The pressure at which the lattice parameter c of LaNi3Pb2 (P6/mmm) reaches 4.0800 Å, within 0.0020 Å, was sought by calculations at the PBE level with VASP 6.6.1. The accessible settings are restricted to 0, 1.5, 3 and 4.5 GPa, and no runs are possible at any other value.

Initially, 0 GPa was used, and 4.1097 Å was obtained. A value that is too high has been obtained up to this point. Since pressure usually shortens the lattice parameters, the setting 3 GPa is selected next, and the result is 4.0845 Å. As the last step fell short in the correct direction, the next run was performed at 4.5 GPa. It gave 4.0727 Å. Between 3 GPa and 4.5 GPa, which are neighbours among the available settings, the target of 4.0800 Å is passed, but neither of their results falls within the tolerance. The result closest to the target is that of 3 GPa, with 4.0845 Å. By a straight line between the two results, the target would be reached at about 3.6 GPa.